The question here is which biaxial strain in the (010) plane gives TiSi (Cmmm) a volume per atom of 14.254 Å³, within 0.009 Å³. It is answered by a series of PBEsol calculations in GPAW 26.7.0. Calculations are available only at the settings -1, -0.5, 0, +0.5 and +1 %.

At +0.5 %, the first calculation yields 14.203 Å³. It is established that stretching a crystal usually gives it more volume. Since the value so far is too low, the search moved to +1 %, where the calculation gave 14.248 Å³. This is close enough to the target of 14.254 Å³, and the search stops.